The task is to find the biaxial strain in the (11-20) plane at which Ti2Al3C4 (P6_3/mmc) has a density of 3.828 g/cm³. A result within 0.005 g/cm³ counts. We use PBE in VASP. The available settings are -0.5, 0, +0.5 and +1 %. No values in between can be computed here.

We begin with a run at -0.5 %. It returns 3.840 g/cm³.
Physics tells us that stretching a crystal usually lowers its density. The value is too high, so we step to 0 %. The result is 3.813 g/cm³.
None of the settings gives a result within the tolerance. The target of 3.828 g/cm³ is bracketed by the neighbours -0.5 % and 0 %. Of these, -0.5 % comes closest, with 3.840 g/cm³. If we join the two results by a straight line, the target sits at about -0.28 %.